### Screening films that contain antimony for a target minimum direct gap

We looked for a crystal with a minimum direct gap of 2.3 eV, give or take 0.1 eV, among 14 films that contain antimony. Candidates were calculated one by one with PBEsol in Quantum ESPRESSO. Here is the mean nearest-neighbour distance for each candidate, taken from earlier calculations.

| candidate | crystal structure | film | mean nearest-neighbour distance (Å) |
|---|---|---|---|
| GaIn2SbAs2(11-20) | P3m1 | 4.3 Å | 2.54 |
| Al6SbAsP4(100) | – | 8 Å, Sb at the surface | 2.36 |
| Sb2O3(001) | Pccn | 8.1 Å | 2.01 |
| Na2LiSbO4(11-20) | P-6m2 | 3.6 Å | 1.99 |
| Li2NbSbO6(11-20) | R-3 | 10.3 Å | 1.92 |
| Sb2PClO(100) | P4/nmm | 3.9 Å | 2.38 |
| GaInSbAs(11-20) | R3m | 6.5 Å | 2.54 |
| Na6BiSb(11-20) | P-6m2 | 5.4 Å | 3.07 |
| In2SbP(11-20) | R3m | 8.8 Å | 2.60 |
| Mg4InSb(11-20) | R-3m | 4.8 Å | 2.82 |
| AlSb(110) | zinc blende | 10.9 Å | 2.65 |
| In5Sb2As3(100) | I-4m2 | 4.4 Å | 2.65 |
| KCdSb(100) | P4/nmm | 11.9 Å | 3.07 |
| SrSb2O6(10-11) | P-31m | 7.0 Å | 2.02 |

In earlier results for films that contain antimony, the ones with a larger mean nearest-neighbour distance have mostly had a smaller minimum direct gap. We use this to pick the next candidate. Starting with Sb2O3(001), we get 2.1 eV. Too low. We move to a smaller mean nearest-neighbour distance and try Li2NbSbO6(11-20) (1.92 Å), which gives 2.3 eV. That matches the target of 2.3 eV, so the search ends here.